The question here is at which biaxial strain in the (0001) plane the maximum zone-centre phonon frequency without LO shift of Mg2PBr (P3m1) reaches 303.6 cm⁻¹, within 1.0 cm⁻¹. We answer it with SevenNet-l3i5 calculations in SevenNet. Only the settings -3.6, -2.4, -1.2 and 0 % were available for the runs.

A first calculation at 0 % gives a value of 294.7 cm⁻¹. With the first run at the extreme setting and its value too low, there is no room to move outward. The search proceeds with −2.4 % and obtains 312.2 cm⁻¹. A straight line through the last two runs reaches the target at about −1.2 %. The nearest available setting is −1.2 %, which gives 303.7 cm⁻¹. The search is therefore complete after three runs.

For reference, every run from the preceding steps is collected here in chronological order.

| strain (%) | max. phonon at Γ, no LO shift (cm⁻¹) |
|---|---|
| 0 | 294.7 |
| −2.4 | 312.2 |
| −1.2 | 303.7 |